## Finding the pressure that gives BaPbH6 (R-3m) a chosen change in volume per atom

The aim is to find the pressure at which BaPbH6 (R-3m) has a change in volume per atom of −9.0 %, within 0.7 %. Each run is a WC calculation in SIESTA 5.4.2. The search is limited to the settings 4, 8, 12 and 16 GPa, since runs are possible there and nowhere else.

Starting at 12 GPa, the calculation gives −19.4 %.

Too low so far. To learn the direction, a second run is made at 8 GPa, giving −14.9 %.

By a linear estimate from the last two runs, the target lies at about 2.8 GPa. The next run uses the nearest setting, 4 GPa, and gives −9.0 %.

This result is close enough to the target, so no further run is needed.